We look for the biaxial strain in the (0001) plane at which WN (WC type) has a Fermi velocity of 6.942 ×10⁵ m/s (to within 0.010 ×10⁵ m/s), using PBE in CP2K. Runs can be performed at 0, +1, +2 and +3 %, but not at any intermediate setting.

Starting at 0 %, we obtain 7.015 ×10⁵ m/s. Starting from an extreme setting, the first result came out too high. This leaves the settings on one side only, and the next run, with +1 %, yields 6.946 ×10⁵ m/s. This is within the tolerance, so the search ends here after two runs.